Target: an effective electron mass of 0.18 mₑ, within 0.01 mₑ. Candidates: 12 sheets that contain bismuth. Each is calculated in turn with r2SCAN+D3(BJ) in VASP.

Input data: the minimum direct gap of each candidate, from earlier calculations.

| candidate | form | minimum direct gap (eV) |
|---|---|---|
| BiClO | 2 layers | 3.680 |
| BiTeCl | 2 layers | 1.413 |
| BiBr3 | single layer | 3.514 |
| Bi2Te2Se | 3 layers | 0.710 |
| Bi3SbTe3Se3 | 2 layers | 0.725 |
| Bi2BrClO2 | 2 layers | 3.292 |
| Bi2Sb2Te5S | 2 layers | 0.685 |
| Bi2Se3 | 3 layers | 0.753 |
| AgBiCl2O | single layer | 1.475 |
| LuBiS2O | single layer | 0.994 |
| BiSb5Te9 | 2 layers | 0.657 |
| BiSb3Te2Se4 | single layer | 1.251 |

Earlier results for sheets that contain bismuth show a trend. Those with a larger minimum direct gap mostly have a larger effective electron mass. This guides the choice of candidates.

The search starts with Bi3SbTe3Se3. The calculated effective electron mass is 0.11 mₑ.

The last result is too low. A crystal with a larger minimum direct gap is next. This is BiSb3Te2Se4, with a minimum direct gap of 1.251 eV. It gives 0.12 mₑ.

Since the value is too low, AgBiCl2O follows. Its minimum direct gap of 1.475 eV is larger. The calculation gives 0.47 mₑ.

A straight line through the last two results puts the target at a minimum direct gap of about 1.289 eV. Among those left, BiTeCl comes nearest, at 1.413 eV. It gives 0.18 mₑ.

This crystal matches the target of 0.18 mₑ. The search is complete after four runs.